Tuning the lattice parameter a of Co3PtSi2Ge2 (Pm) by pressure

My aim in this section is to find the pressure at which Co3PtSi2Ge2 (Pm) attains a lattice parameter a of 5.2268 Å, to within 0.0030 Å. The calculations were done with r2SCAN, using VASP 6.6.1. Calculations are available only at the following settings: 0, 3, 6 and 12 GPa.

I started the search at 0 GPa, where the value comes out as 5.2895 Å. The value so far is too high. Since pressure usually shortens the lattice parameters, I move to 6 GPa, which gives 5.2564 Å.

A linear estimate from the last two results places the target near 11.4 GPa. I therefore ran at 12 GPa, the closest setting available, which gives 5.2273 Å. This meets the target of 5.2268 Å within the tolerance, which concludes the search.